Problem: find one of 12 crystals that contain potassium with a minimum direct gap of 1.53 eV, allowing 0.10 eV. Calculations use r2SCAN in VASP, one candidate at a time. From earlier calculations, the candidates have the following volume per atom:

```
candidate                 volume per atom (Å³)
KYS2 (R-3m)                               25.9
KScS2 (R-3m)                              23.1
K2NiF6 (Fm-3m)                            14.3
K2SiF6 (Fm-3m)                            14.3
CsKCdSe2 (P-4m2)                          35.6
KSnP (P6_3mc)                             29.6
K4BeAsP (R3m)                             33.3
KNbO3 (cubic perovskite)                  12.8
K3NbO8 (I-42m)                            15.0
K6SbPTe8 (Amm2)                           38.6
KInTeS (Pmm2)                             36.9
KAgGeF6 (F-43m)                           16.5
```

The choice is guided by a trend seen in earlier results for crystals that contain potassium: a larger volume per atom mostly comes with a smaller minimum direct gap.

The first run concerns K2SiF6 and gives 8.60 eV. The value exceeds the target, so the choice moves to a larger volume per atom. KInTeS (36.9 Å³) gives 0.52 eV. From the last two results, a linear estimate gives a volume per atom of roughly 34.1 Å³. Among the candidates left, K4BeAsP is nearest with 33.3 Å³. The result is 1.45 eV. Since this agrees with the target 1.53 eV, the crystal sought has been found.